**The pressure at which Mg5ZnO6 (P31m) reaches a target volume per atom**

We want to find the pressure at which the volume per atom of Mg5ZnO6 (P31m) reaches 10.156 Å³, within 0.100 Å³. We answer this with calculations using PET-OMAD-S in UPET 0.3.1. Only the following settings are possible for the runs: 0, 5, 10, 15 and 20 GPa.

At 0 GPa, the first run gives 11.898 Å³.

The value so far is too high. We know that pressure lowers the volume per atom. So the next run used 10 GPa. It gave 10.441 Å³.

The direction was right, but the step was too small. A run at 20 GPa, further along, gives 9.911 Å³.

A straight line through the last two runs reaches the target at about 15.4 GPa. The nearest setting we can use is 15 GPa. It gives 10.160 Å³.

So the target of 10.156 Å³ is met within the tolerance. It took four runs.